The task: find the pressure at which GeC (wurtzite) has a lattice parameter c of 5.286 Å, within 0.002 Å. We use PET-OMAD-S in UPET for each run. Keep the available settings in mind. They are 0, 1.5, 3 and 4.5 GPa, and nothing in between.

The first try is at 0 GPa, and it gives 5.300 Å. With the value too high, we look to what we know: pressure usually shortens the lattice parameters. This points to 1.5 GPa, which gives 5.285 Å. That falls within the tolerance. We are done after two runs.